With LDA in Elk, 11 crystals of three elements are calculated one at a time until an effective electron mass within 0.01 mₑ of 0.39 mₑ is found. Structural relaxation preceded these calculations and was done with r2SCAN. For each candidate, the minimum direct gap is already available from previous calculations, as follows.

```
candidate              minimum direct gap (eV)
TaAlPt (half-Heusler)                    0.502
TaInPt (half-Heusler)                    0.940
KInBr2 (P-3m1)                           2.510
Al3InN4 (Pm-3m)                          3.173
TaTlPt (half-Heusler)                    0.988
Al3SbAs2 (P3m1)                          0.545
NbInPt (half-Heusler)                    0.469
CsK2P (Heusler)                          0.990
Th2SeN2 (I4/mmm)                         1.777
GaBN2 (P3m1)                             3.410
YGaN2 (P-4m2)                            1.662
```

Earlier work on crystals of three elements shows that a larger minimum direct gap is mostly found together with a larger effective electron mass, and this is used to direct the search.

1. Candidate 1: NbInPt. Result: 0.12 mₑ.
2. The result falls short of the target. The next candidate therefore has a larger minimum direct gap: Th2SeN2 (1.777 eV), which gives 0.31 mₑ.
3. Linear estimate from the last two results: a minimum direct gap of about 2.328 eV. The closest candidate left is KInBr2, at 2.510 eV, which gives 0.37 mₑ.
4. Below target. Next: Al3InN4, larger minimum direct gap (3.173 eV). Result: 0.35 mₑ.
5. The outcome for Al3InN4 runs counter to the expected tendency. Clearly more than the minimum direct gap matters here. The search is continued. Since the value lies below the target, GaBN2 is chosen for its larger minimum direct gap of 3.410 eV. Its result is 0.39 mₑ.

This crystal meets the target of 0.39 mₑ, which concludes the search after five runs.